At which pressure does the lattice parameter a of Ni2Ir2SiGe3 (Pm) come to 5.5068 Å, within 0.0030 Å? This is answered with PET-OMat-S in UPET. The available runs are limited to 0, 4, 8, 12 and 16 GPa.

The first setting is 12 GPa. It gives 5.4746 Å. The next run uses 4 GPa and gives 5.5066 Å. This choice follows from the last result, which was too low, and from the fact that pressure usually shortens the lattice parameters. This lies close enough to the target of 5.5068 Å. The search stops after two runs.